**Finding the strain along [100] under uniaxial stress that gives TiTa2NbC4 (C2/m) a desired density**

The question addressed here is at which strain along [100] under uniaxial stress the density of TiTa2NbC4 (C2/m) reaches 10.70 g/cm³, within 0.01 g/cm³, and it is answered by PBEsol calculations in GPAW 26.7.0. Calculations are available only at -1, 0, +1 and +2 %, so the answer can be given only in terms of these settings.

The first setting tried is 0 %, which gives 10.65 g/cm³. It is established that stretching a crystal usually lowers its density. As the value found up to this point is too low, the search continued at -1 %, where the calculation gave 10.70 g/cm³. This falls within the tolerance around the target of 10.70 g/cm³, so the search closes after two runs.